Aim of this series: the biaxial strain in the (001) plane giving Fe4Co2NiPt (C2/m) a strain normal to the plane of 0.5 % within 0.1 %, found from runs with PET-OMat-S in UPET 0.3.1. Settings available for the runs: -2, -1, +1 and +2 %. Nothing in between could be run.

First run at +2 %: −1.3 %. Result too low. Because a crystal that is stretched in a plane usually gets thinner across it, the search moved to +1 %, which returned −0.6 %. Fitting a straight line to the last two runs gave about −0.6 %. The closest setting on hand, −1 %, was run next and gave 0.5 %. The result lay within the tolerance, so the search stopped there.

Each run described above is listed here in the order it was done.

```json
[
  {"strain (%)": 2, "normal strain (%)": -1.3},
  {"strain (%)": 1, "normal strain (%)": -0.6},
  {"strain (%)": -1, "normal strain (%)": 0.5}
]
```